Finding the share of N replaced by C that gives ZrN (rock salt) the wanted volume per atom

We want to find the share of N replaced by C at which ZrN (rock salt) has a volume per atom of 13.10 Å³, give or take 0.04 Å³. To find it, we run PBE in SIESTA. Runs exist for 0, 25, 50, 75 and 100 %. Those are the only settings we can pick from.

At 75 %, the first calculation comes out at 12.86 Å³. That's too low, but one run doesn't tell us which way to go, so we try 100 % next. It gives 13.08 Å³. So the result falls within the tolerance, and the search is finished after two runs.